Which of 11 crystals of space group P-62m that contain sulfur has a formation energy of -1.160 eV/atom, to within 0.010 eV/atom? The formation energy is calculated with r2SCAN in VASP 6.6.1, one candidate at a time.

From earlier calculations, the mean nearest-neighbour distance of each candidate is already known, as listed below.

```
candidate  mean nearest-neighbour distance (Å)
KS                                      2.6549
V3Cu2TeS6                               2.3293
K5LiS3                                  2.8148
V3Ag2TeS6                               2.3994
K5CuS3                                  2.7750
CsKS2                                   2.7226
Zr6FeS2                                 2.6938
K5NaS3                                  2.9594
K5AgS3                                  2.8832
CsS                                     2.8011
V3Au2TeS6                               2.3753
```

Earlier results for crystals of space group P-62m that contain sulfur show that those with a larger mean nearest-neighbour distance mostly have a lower formation energy. We use this to guide the choice.

The search opens with V3Cu2TeS6, which gives -0.785 eV/atom.

That is too high, so we turn to a crystal with a larger mean nearest-neighbour distance: K5LiS3, whose mean nearest-neighbour distance is 2.8148 Å. It gives -1.167 eV/atom.

This is the crystal we were looking for, so the search ends here.